# Locating a chosen ionisation energy among films that contain gallium

Among 13 films that contain gallium, we seek one with an ionisation energy of 5.41 eV within 0.05 eV. The calculations use LDA as implemented in SIESTA 5.4.2, one candidate at a time. Structural relaxation preceded these calculations and used PBE.

Previous calculations provide the band gap for all candidates. The table below collects them.

\begin{tabular}{lrrr}
\hline
candidate & crystal structure & film & band gap (eV) \\
\hline
Al3Ga2Sb4As(100) & Imm2 & 8.7 Å & 0.61 \\
GaAlSb2(010) & Cm & 8.8 Å & 0.77 \\
GaIn2Sb2As(11-20) & P3m1 & 9.0 Å & 0.75 \\
AlGa2As3(11-20) & P3m1 & 4.1 Å & 1.74 \\
AlGaTlP3(010) & Imm2 & 8.0 Å & 1.08 \\
Al2Ga3Sb2As3(100) & I-4m2 & 8.4 Å & 0.72 \\
GaAlAs2(100) & P-4m2 & 18.3 Å & 0.93 \\
CaGaGeH(11-20) & P3m1 & 10.4 Å & 0.51 \\
AlGaInAs3(010) & Imm2 & 4.2 Å & 1.40 \\
GaCuSe2(110) & I-42d & 6.0 Å & 0.81 \\
Al3GaSb4(11-20) & R3m & 4.4 Å & 1.40 \\
GaInBAs3(11-20) & P3m1 & 7.9 Å & 0.72 \\
Na2LiGaAs2(110) & Cmce & 4.6 Å & 0.78 \\
\hline
\end{tabular}

In earlier results for films that contain gallium, a larger band gap usually accompanies a higher ionisation energy. Candidates are chosen with this in mind.

1. We start with Al2Ga3Sb2As3(100), which gives 4.88 eV.
2. Since the value is below the target, we try AlGaTlP3(010), with a larger band gap of 1.08 eV. This gives 5.28 eV.
3. The result is too low. We therefore pick a crystal with a larger band gap: AlGaInAs3(010), at 1.40 eV. It gives 5.39 eV.

The search is complete after three runs, as this crystal meets the target within the tolerance.